# Identifying crystals of four elements with a target mean nearest-neighbour distance

Using VASP 6.6.1 at the PBEsol level, we calculate the mean nearest-neighbour distance of 11 crystals of four elements one at a time until a value of 2.6783 Å, within 0.0300 Å, is found.

Known values of the mean atomic mass for all candidates are summarised as follows.

| candidate | structure | mean atomic mass (u) |
|---|---|---|
| ZrPtPb3S7 | I4mm | 94.36 |
| AlGa5In2N8 | Cm | 44.83 |
| Mg2HfSiO6 | R3 | 35.12 |
| Al4Bi2SbAs | P-4m2 | 90.32 |
| Pb2SbPO6 | Pmm2 | 66.31 |
| BaSrZnO3 | Imm2 | 56.39 |
| Li2TaVO6 | R-3 | 34.18 |
| KNaTeO3 | P3 | 39.61 |
| AlGa3Sb2N2 | Cm | 63.46 |
| ZnCdCu2O4 | P4/mmm | 46.11 |
| ZnInCdPd | P4mm | 99.76 |

Among crystals of four elements, previous calculations show that a higher mean atomic mass generally accompanies a larger mean nearest-neighbour distance. The selection is informed by this correlation.

1. Pb2SbPO6 is calculated first and gives 1.9267 Å.
2. As this falls short of the target, a crystal with a higher mean atomic mass is chosen next: ZnInCdPd, with 99.76 u, which gives 2.8150 Å.
3. A linear estimate from the last two results suggests that the target corresponds to a mean atomic mass near 94.61 u. The nearest remaining candidate is ZrPtPb3S7, with 94.36 u, which yields 2.4985 Å.

On the basis of the results obtained and the rule guiding the search, the sought crystal is expected to have a mean atomic mass between 94.36 u and 99.76 u. None of the remaining untested candidates falls within this interval, and the search therefore ends without a match after three runs. The closest result was obtained for ZnInCdPd, at 2.8150 Å.